## The strain along [001] under uniaxial stress at which GeS2 (I-42d) reaches a target transverse strain

This section describes how I searched for the strain along [001] under uniaxial stress at which the transverse strain of GeS2 (I-42d) equals -0.7 % within 0.2 %, with calculations at the PET-OMat-S level in UPET. Only -3, -1.5, +1.5 and +3 % can be used as settings.

At +3 %, the first calculation yields -1.5 %. I found the value to be too low. As a crystal that is stretched in one direction usually shrinks across it, the next setting to try was -1.5 %, and it gave 0.8 %. A straight line through the last two runs reaches the target at about +1.4 %. The nearest available setting is +1.5 %, which gives -0.8 %. This falls within the tolerance, which ends the search after three runs.

The table below lists all runs described above, in the order in which I carried them out.

| strain (%) | transverse strain (%) |
|---|---|
| 3 | -1.5 |
| -1.5 | 0.8 |
| 1.5 | -0.8 |